Calculations with PBE+D3(BJ) in VASP are used to find at which strain along [001] under uniaxial stress the uniaxial stress of Ta2NbTe4Se2 (Cm) comes to 0.88 GPa, within 0.10 GPa. The available settings are -1.5, -0.75, +0.75 and +1.5 %. No other settings can be run.

A first calculation at −0.75 % yields −0.54 GPa. The value so far is too low. Since more stretching needs more tensile stress, the next setting is +0.75 %. It gives 0.46 GPa. From a straight line through the last two points, the target lies at about +1.38 %. The run at +1.5 % gives 0.82 GPa. The result meets the target of 0.88 GPa within the tolerance. The search ends after three runs.